The exercise asked at which pressure the minimum direct gap of BN (P6_3/mmc) reached 4.037 eV, within 0.010 eV. Calculations with r2SCAN+rVV10 in VASP 6.6.1 were used to answer it. Runs could be carried out only at 0, 1, 2 and 3 GPa, so the search was restricted to these settings.

At 0 GPa, the first calculation gave 4.147 eV.

With the first run at the end of the available range and its result too high, every remaining candidate lay on one side. We took 1 GPa next and obtained 4.040 eV.

This fell within the tolerance, so the search was complete after two runs.